Films that contain gallium screened by ionisation energy

This search looked for a crystal among 8 films that contain gallium whose ionisation energy came to 5.719 eV within 0.050 eV, calculating each candidate in turn with PBEsol in Quantum ESPRESSO 7.5. The band gap of each candidate was known from earlier calculations and is listed in the table below.

```
candidate,crystal structure,film,band gap (eV)
AlGaIn2P4(010),Cm,4.0 Å,1.9
GaN(110),–,"11 Å, Ga at the surface",1.6
Al2Ga5In3N10(11-20),–,"8 Å, Al at the surface",1.0
Ga3InN4(010),Cm,6.5 Å,1.2
Al2Ga3Sb5(11-20),R3m,8.7 Å,0.6
Ga2AsN(11-20),P3m1,7.1 Å,0.6
AlGaO3(100),C2/m,17.7 Å,3.3
Sc2AlGaN4(110),P4/mmm,6.5 Å,0.3
```

Since earlier results for films that contain gallium had mostly paired a larger band gap with a higher ionisation energy, this relation was used to pick the next candidate. First, GaN(110) was calculated, giving 5.824 eV. A result that high called for a smaller band gap. The next candidate, Ga3InN4(010), with a band gap of 1.2 eV, gave 5.692 eV. The result matched the target of 5.719 eV within the tolerance, so this crystal was the one sought.